### Finding the pressure at which Hf3NbC4 (Pm-3m) reached a chosen density

We searched for the pressure at which Hf3NbC4 (Pm-3m) had a density of 11.937 g/cm³, allowing a deviation of 0.030 g/cm³. All runs used PBEsol in SIESTA 5.4.2. We could only run calculations at 0, 4, 8 and 16 GPa, so we limited the search to these settings.

Our first run was at 16 GPa. It gave 12.409 g/cm³.

At this point the value was too high. We knew that pressure raises the density, so we chose 4 GPa as the next setting, on the side that this pointed to. It gave 11.937 g/cm³.

That was close enough, and the search ended here.